# The mean nearest-neighbour distance of Al3AsP2 (Pmm2) as a function of shear strain between [001] and [100]

For Al3AsP2 (Pmm2), the shear strain between [001] and [100] is sought at which the mean nearest-neighbour distance equals 2.3814 Å within a tolerance of 0.0005 Å. The mean nearest-neighbour distance is calculated with GFN1-xTB using tblite. Calculations are available only at 0, +1.2, +2.4 and +3.6 %.

At 0 %, the starting point, the calculation gives 2.3907 Å. A value that is too high at the very edge of the range leaves only one direction open. Accordingly, +2.4 % is tried next, with a result of 2.3855 Å. The last two results, joined by a straight line, point to about +4.3 %. The nearest available setting is used, at +3.6 %, and gives 2.3816 Å. With this result inside the tolerance, the search is complete after three runs.